For 9 crystals that contain sodium, the question is which one reaches an electronic permittivity of 2.77 within 0.10. One candidate after another is calculated with PBEsol, using VASP 6.6.1.

Earlier calculations give the band gap of each candidate, as listed below.

```
candidate	structure	band gap (eV)
RbNa3F4	Pm-3m	4.68
NaYSO	Pmm2	1.91
Na3LiBr4	P-43m	4.21
BaNaCeAsO6	F-43m	1.75
Na4WMoO8	F-43m	4.55
RbNaLi2O2	Pmn2_1	1.64
KNaZrN2	P-4m2	1.46
NaRePb2O6	Fm-3m	1.36
K3Na5S4	P-43m	2.33
```

Earlier results for crystals that contain sodium show that those with a larger band gap mostly have a lower electronic permittivity, and this guides the choice.

First in line is BaNaCeAsO6. Its calculated electronic permittivity is 5.08.

The value is above the target. Moving to a larger band gap, the search turns to Na4WMoO8 (4.55 eV), which gives 2.90.

Because the last result is too high, RbNa3F4 is chosen next for its larger band gap, 4.68 eV. It yields 1.98.

The search ended without a match. Based on the results gathered and the rule that guided the search, the wanted crystal was expected to have a band gap between 4.55 eV and 4.68 eV, yet none of the untried candidates fell within that range. The closest result was that of Na4WMoO8, at 2.90.